**Searching among crystals that contain magnesium for a given maximum zone-centre phonon frequency without LO shift**

Among 12 crystals that contain magnesium, the aim is to find one whose maximum zone-centre phonon frequency without LO shift is 459.33 cm⁻¹, within 20.00 cm⁻¹. Each candidate is calculated in turn with MACE-MPA-0 using MACE.

For each candidate, the mean nearest-neighbour distance is already known from earlier calculations:

```
candidate   structure  mean nearest-neighbour distance (Å)
Mg2HfTiO6        P4mm                                 1.93
Mg3SiTe          Pmmm                                 2.66
MgZr2PbO6      P4/mmm                                 2.24
MgIn2SbP       P6_3mc                                 2.77
MgCrF4           Cmmm                                 2.01
MgCo6Sn6       P6/mmm                                 2.66
MgGeO2           Amm2                                 2.09
MgHg4O5           R3m                                 2.16
RbMgScN2        P-4m2                                 2.34
Mg2ScAl3O8       R-3m                                 1.96
Mg2Ni          I4/mcm                                 2.65
Mg2AgAu       Heusler                                 2.87
```

Earlier results for crystals that contain magnesium show that those with a larger mean nearest-neighbour distance mostly have a lower maximum zone-centre phonon frequency without LO shift. This guides the choice of the next candidate.

1. For the first candidate, Mg2ScAl3O8, the result is 689.71 cm⁻¹.
2. The result is above the target. The next candidate, RbMgScN2, has a larger mean nearest-neighbour distance of 2.34 Å and gives 479.84 cm⁻¹.
3. To bring the value down, a crystal with a larger mean nearest-neighbour distance is chosen: Mg3SiTe, at 2.66 Å. It gives 471.56 cm⁻¹.

Since the value is within the tolerance, this crystal is the answer, and no further crystals need to be checked.